**Identifying which of the silicon-doped crystals that contain nitrogen meets a set substitution energy**

Calculations with r2SCAN in the unnamed plane-wave code were run on one candidate at a time to find which of 12 silicon-doped crystals that contain nitrogen had a substitution energy of 4.32 eV, within 0.20 eV. Earlier calculations had already given change in volume per atom for every candidate. These values are listed below.

| candidate | crystal structure | defect | change in volume (%) |
|---|---|---|---|
| TaCr3CN3 | P3m1 | Si-doped, cell of 32 atoms | 3.4 |
| GaInSbN | R3m | Si-doped, cell of 28 atoms | 0.2 |
| MgGa2GeN4 | I-4 | Si-doped, cell of 40 atoms | 0.0 |
| GaAlN2 | P3m1 | Si-doped, cell of 48 atoms | 3.4 |
| Al2Ga4P5N | C2 | Si-doped, cell of 36 atoms | -0.2 |
| AlGa4P2N3 | R3m | Si-doped, cell of 30 atoms | 4.2 |
| In8As5N3 | I-4m2 | Si-doped, cell of 32 atoms | -0.2 |
| YScInN3 | I4mm | Si-doped, cell of 30 atoms | 6.5 |
| YSc5In2N8 | R3m | Si-doped, cell of 48 atoms | 4.0 |
| Zr2CN | R-3m | Si-doped, cell of 32 atoms | 3.0 |
| Al2Ga2AsPN2 | P2 | Si-doped, cell of 32 atoms | 0.4 |
| Y2CN2O2 | P6_3/mmc | Si-doped, cell of 42 atoms | 1.8 |

Candidates were picked using a trend seen in earlier results for silicon-doped crystals that contain nitrogen, where those with a larger change in volume per atom mostly showed a higher substitution energy. The first candidate was Si-doped Al2Ga4P5N, with a substitution energy of 1.87 eV. Since the last result fell short of the target, Si-doped Y2CN2O2 was tried next, as its change in volume per atom of 1.8 % was larger. It gave 1.91 eV. To bring the value up toward the target, Si-doped AlGa4P2N3 was taken next for its larger change in volume per atom of 4.2 %. The result was 3.24 eV. The last two results, joined by a straight line, suggested a change in volume per atom of about 6.1 %. The next run was therefore for Si-doped YScInN3, at 6.5 %, and gave 4.35 eV. This crystal was accepted as the one sought, which ended the search.